## Work function search among films that contain silicon

Goal: a work function of 4.929 eV, within 0.050 eV, among 10 films that contain silicon. Method PBE, program VASP, one crystal per run.

Mean nearest-neighbour distance for each candidate, from earlier calculations:

\begin{tabular}{lrrr}
\hline
candidate & crystal structure & film & mean nearest-neighbour distance (Å) \\
\hline
PdPtSi(110) & half-Heusler & 8.1 Å & 2.44 \\
CaMnSi(100) & P4/nmm & 9.8 Å & 2.55 \\
NiPtSi2(100) & Pmn2\_1 & 3.5 Å & 2.25 \\
Zr2AlSi(010) & – & 8 Å, Al at the surface & 2.62 \\
WMoSi3Ge(110) & P4mm & 4.6 Å & 2.55 \\
HfCoNiSi2(100) & I-4m2 & 7.5 Å & 2.32 \\
CoNiSi2(010) & Pmn2\_1 & 15.6 Å & 2.28 \\
Ni2IrRuSi4(010) & – & 12 Å, Ru at the surface & 2.32 \\
SrZn2Si2(010) & Imm2 & 6.6 Å & 2.65 \\
PdSi(001) & P4/nmm & 15.1 Å & 2.46 \\
\hline
\end{tabular}

Previous results for films that contain silicon: larger mean nearest-neighbour distance, mostly smaller work function. Used to order the candidates.

First candidate: PdSi(001). Work function: 4.167 eV. This is too low, so the next candidate has a smaller mean nearest-neighbour distance: CoNiSi2(010), with 2.28 Å. It gives 4.896 eV. Accepted as the crystal looked for. Total: two runs.